We want to find the biaxial strain in the (0001) plane that brings the density of Hf3Al4C6 (R-3m) to 7.58 g/cm³, within 0.01 g/cm³. The density is calculated with PBEsol, using the unnamed plane-wave code. Only the settings -0.75, 0, +0.75 and +1.5 % can be used for the calculations.

We start at 0 %, which gives 7.76 g/cm³. So far the result is too high. It is known that stretching a crystal usually lowers its density, and this points to +0.75 % as the next setting. That run gives 7.67 g/cm³.

The straight line through the last two points crosses the target at about +1.50 %. Running at +1.5 %, the closest available setting, gives 7.58 g/cm³. With this result inside the tolerance, the search for 7.58 g/cm³ is complete after three runs.

All of the runs described above appear in the table below, listed in order of execution.

| strain (%) | density (g/cm³) |
|---|---|
| 0 | 7.76 |
| 0.75 | 7.67 |
| 1.5 | 7.58 |